This section traces a search for the pressure at which the mean nearest-neighbour distance of Ta2NbRu3 (P4/mmm) equals 2.6603 Å, within 0.0020 Å, based on PBEsol calculations performed in VASP. No settings other than 0, 5, 10 and 20 GPa were considered in the runs.

Starting at 0 GPa, the result is 2.6852 Å.

The current value is too high, and the physics offers a clear guide here: pressure usually brings the atoms closer together. Following this, the search turns to 10 GPa, where the value is 2.6610 Å. That result is close enough to the target, so no further runs are needed. In total the search took two runs.